Screening crystals of space group P4/mmm that contain oxygen for a chosen elastic constant C12

Calculations with SevenNet-l3i5 in SevenNet 0.13.0 were run on 10 crystals of space group P4/mmm that contain oxygen, one at a time, to find one whose elastic constant C12 reached 74.7 GPa within 3.0 GPa.

Values of mean nearest-neighbour distance from earlier calculations, one per candidate:

```
candidate   mean nearest-neighbour distance (Å)
TiMnPb2O6                                 2.121
BaZrAl2O6                                 2.018
CaHf2SnO6                                 2.221
ZnCdCu2O4                                 2.194
TaRuPb2O6                                 2.146
SrTiAl2O6                                 1.970
RbLaZr2O6                                 2.259
SrNb2PbO6                                 2.207
La2MgGeO6                                 2.057
La3Al2RuO9                                2.073
```

For crystals of space group P4/mmm that contain oxygen, earlier results showed mean nearest-neighbour distance and elastic constant C12 moving in opposite directions: where the mean nearest-neighbour distance was larger, the elastic constant C12 was mostly lower. The candidates were chosen accordingly.

The search began with BaZrAl2O6. Result: 160.6 GPa.

Result too high. Moved to a larger mean nearest-neighbour distance with CaHf2SnO6 (2.221 Å): 82.0 GPa.

Linear estimate from the last two results: target at a mean nearest-neighbour distance of about 2.240 Å. Closest remaining candidate was RbLaZr2O6 (2.259 Å). Result: 73.2 GPa.

That matched the target of 74.7 GPa within the tolerance, and the search among crystals stopped here.